# Adjusting pressure to reach a target mean nearest-neighbour distance for ZnCdSn2O4 (Imm2)

To identify the pressure giving a mean nearest-neighbour distance of 2.098 Å (tolerance 0.001 Å) for ZnCdSn2O4 (Imm2), we performed rev-vdW-DF2 calculations in VASP at several settings. Runs are available at 0, 1.5, 3 and 6 GPa and at no other settings.

We began at 1.5 GPa, which yields 2.103 Å.

Given that pressure usually brings the atoms closer together, and that the value found so far is too high, the search continues at 3 GPa. The result there is 2.098 Å. With the target of 2.098 Å now matched within the tolerance, the search ends after two runs.